Searching crystals of space group P4/mmm for a given shear modulus

The aim is to find, among 9 crystals of space group P4/mmm, a crystal with a shear modulus of 105.0 GPa within 2.0 GPa. Candidates are calculated one after another with PW91 in SIESTA. Below, the volume per atom of each candidate is given as found in earlier calculations.

```
candidate	volume per atom (Å³)
LiLaAg2	23.134
Ba2ZrHfO6	14.972
FeCu	11.971
TaVC2	10.331
ScInN2	12.440
Al2NiRh	12.892
PdIr	14.743
Ta2Cu	18.017
Al2NiRu	12.934
```

For crystals of space group P4/mmm, earlier results suggest that the volume per atom and the shear modulus tend to move in opposite directions. Candidates with a larger volume per atom are therefore expected to have a lower shear modulus. The search begins with ScInN2. Its shear modulus is 112.9 GPa. The result lies above the target. The next candidate therefore has a larger volume per atom: Al2NiRu, at 12.934 Å³, which gives 104.2 GPa. That matches the target of 105.0 GPa, so this is the crystal that was sought.